# Picking a crystal by lattice parameter b from among crystals of space group C222 that contain oxygen

Our goal is to find, among 10 crystals of space group C222 that contain oxygen, a crystal with a lattice parameter b of 9.79 Å, to within 0.09 Å. The lattice parameter b is calculated with SevenNet-0+D3(BJ) in SevenNet, one candidate at a time.

We don't have to calculate the mean atomic mass. It is already known for all candidates:

```
candidate  mean atomic mass (u)
SiC2O6                       16
Si2CO6                       18
Si2GeO6                      25
Zr2HfTiO8                    45
HfSn3O8                      55
ZrHfGe2O8                    45
TiSi2O6                      22
Si2SnO6                      30
ZrHfSi2O8                    38
Ge2SnO6                      40
```

Earlier results for crystals of space group C222 that contain oxygen show that those with a higher mean atomic mass mostly have a larger lattice parameter b, and we use this to guide the choice. Starting with Si2SnO6, the lattice parameter b is 9.55 Å. With the value below the target, Ge2SnO6 is tried next for its higher mean atomic mass of 40 u. The result is 9.80 Å. That matches the target of 9.79 Å, and we can stop after two runs.